# Screening crystals of four elements for a target band gap

The aim is to find, among 12 crystals of four elements, one with a band gap of 0.735 eV, within 0.050 eV. We calculate the band gap for one candidate at a time with PBE+D3(BJ) in GPAW. The crystal structures were relaxed with PBEsol before these calculations. The table below gives the known mean atomic mass of each candidate.

```
candidate     structure  mean atomic mass (u)
Al6SbAs2P3           C2                 43.87
AlGaAg2Se4          I-4                 78.54
CdSnAsP             R3m                 84.25
MgZnCd2Se4         Amm2                 78.80
Cs2AgSbCl6        Fm-3m                 70.81
NaSr2BrO6         Fm-3m                 37.41
Al2Ga2BiSb3        Pmm2                 95.96
NaAgB2Se4          I422                 58.55
Ga2In4Sb3As3         Cm                 99.06
Ga2SbAsP2          Imm2                 66.35
GaInAsP            P3m1                 72.61
In2SiGeO7            Cm                 40.21
```

Earlier results for crystals of four elements show that those with a higher mean atomic mass mostly have a smaller band gap. This helps decide which candidate to try next.

We start with NaSr2BrO6, which gives 1.111 eV. Too high. We move to a higher mean atomic mass and try Al6SbAs2P3 (43.87 u), which gives 0.967 eV. From the last two results, a straight line suggests a mean atomic mass of roughly 54.28 u. We try NaAgB2Se4 (58.55 u), the nearest remaining, and get 0.727 eV. That matches the target of 0.735 eV, so the search ends here.